At which strain along [100] under uniaxial stress does the transverse strain of TiAu4 (I4/m) reach 0.289 %, within 0.060 %? This section answers the question with r2SCAN calculations in the unnamed code. Calculations are available only at -1.5, -0.75, +0.75 and +1.5 %.

The initial run is made at +0.75 % and gives -0.312 %.

So far the value is too low. It is known that a crystal that is stretched in one direction usually shrinks across it. The next run accordingly used -1.5 % and obtained 0.625 %.

From a linear estimate through the last two points, the target lies at about -0.69 %. The next run therefore uses -0.75 % and gives 0.303 %.

This satisfies the tolerance around the target 0.289 %, and the search concludes after three runs.

Every run mentioned above appears in the following table, ordered as the runs were carried out.

| strain (%) | transverse strain (%) |
|---|---|
| 0.75 | -0.312 |
| -1.5 | 0.625 |
| -0.75 | 0.303 |